## Searching crystals that contain lead for a target minimum direct gap

Which of 16 crystals that contain lead has a minimum direct gap of 8.2 eV, within 0.2 eV? We calculate the minimum direct gap one candidate at a time with GLLB-SC in GPAW 26.7.0. All calculations start from structures relaxed with PBE. For every candidate, the mean atomic mass is known in advance. Here they are:

| candidate | mean atomic mass (u) |
|---|---|
| TiSnPb2O6 (Pmm2) | 67.70 |
| ZrTiPb2O6 (Amm2) | 64.95 |
| BaTi2PbO6 (I4mm) | 53.63 |
| Sn2PbTe2Se (P2_1/m) | 129.80 |
| Cd2PbF6 (I4/mmm) | 60.67 |
| CdPbSe2 (R3m) | 119.39 |
| Ba2PbO4 (I4/mmm) | 77.98 |
| Zn2Pb4Te5Se (Pm) | 139.71 |
| PbTiO3 (R3m) | 60.61 |
| SiGePbN4 (Pm) | 51.99 |
| Ca3PbF8 (Cmmm) | 39.95 |
| CdPbTe2 (R3m) | 143.70 |
| PbTiO3 (cubic perovskite) | 60.61 |
| Pb2SeS (R-3m) | 131.36 |
| PtPb3S8 (R-3m) | 89.43 |
| Si2PbN4 (Cc) | 45.63 |

Among crystals that contain lead, a higher mean atomic mass has mostly gone with a smaller minimum direct gap in earlier results. We use that to guide the choice. The first candidate is PtPb3S8, and its minimum direct gap comes out as 0.8 eV. Too low a value calls for a lower mean atomic mass. The candidate Ca3PbF8, with 39.95 u, is calculated next and gives 8.2 eV. This is the crystal we were looking for, so the search stops here.